The aim is to find, among 9 crystals with the rock-salt structure, a crystal whose minimum direct gap is within 0.1 eV of 4.1 eV. Each candidate is calculated in turn with revPBE in Quantum ESPRESSO 7.5. Earlier calculations give the following values of volume per atom for the candidates.

| candidate | volume per atom (Å³) |
|---|---|
| CaS | 23.9 |
| AlN | 8.4 |
| SrS | 28.5 |
| CaTe | 33.7 |
| CaO | 14.4 |
| SrSe | 32.2 |
| GaN | 9.9 |
| SrTe | 39.1 |
| CaSe | 27.2 |

The choice uses the trend found earlier for crystals with the rock-salt structure: a larger volume per atom mostly comes with a smaller minimum direct gap.

1. The search begins with SrSe, with a minimum direct gap of 2.9 eV.
2. This is too low, so a crystal with a smaller volume per atom follows: CaO (14.4 Å³), which gives 4.1 eV.

This crystal matches the target of 4.1 eV within tolerance and is the one sought, found after two runs.